### Finding a suitable effective electron mass among crystals of space group Pm

The task is to find which of 12 crystals of space group Pm has an effective electron mass of 0.51 mₑ, within 0.03 mₑ. We shall calculate the effective electron mass with PBEsol in VASP, taking one candidate after another.

Before we begin, it helps to look at the band gap of each candidate, known from earlier calculations.

| candidate | band gap (eV) |
|---|---|
| ScGa2BN4 | 2.441 |
| ZnGa2In2CdO8 | 0.859 |
| Li4MgZnSiGeO8 | 3.754 |
| ZnCd3Sn2O8 | 0.470 |
| CsNaH2O2 | 2.533 |
| Na10In2Se7S | 1.481 |
| Si3Sn3N8 | 1.417 |
| K2GeSnCl6 | 2.755 |
| K2La2SiC3O12 | 3.290 |
| Mg2Sc2AlGaO8 | 3.629 |
| Mg3CoO4 | 0.655 |
| Al5Ga2In3As10 | 0.539 |

We can use earlier results for crystals of space group Pm here: those with a larger band gap mostly have a larger effective electron mass, so this guides the choice.

1. Our first calculation is for K2La2SiC3O12, and it gives 1.01 mₑ.
2. Too high. Following the rule of thumb, we move to a smaller band gap and try Na10In2Se7S (1.481 eV), which gives 0.21 mₑ.
3. A linear estimate from the last two results suggests a band gap of about 2.159 eV. Among those left, ScGa2BN4 is nearest at 2.441 eV. Its result is 0.28 mₑ.
4. That is too low, so we pick a crystal with a larger band gap: K2GeSnCl6, whose band gap is 2.755 eV. It gives 1.29 mₑ.
5. Using a linear estimate from the last two results, the target should lie at a band gap of about 2.513 eV. The nearest candidate left is CsNaH2O2, at 2.533 eV, which gives 0.49 mₑ.

That is close enough to the target of 0.51 mₑ, so the search ends with this crystal.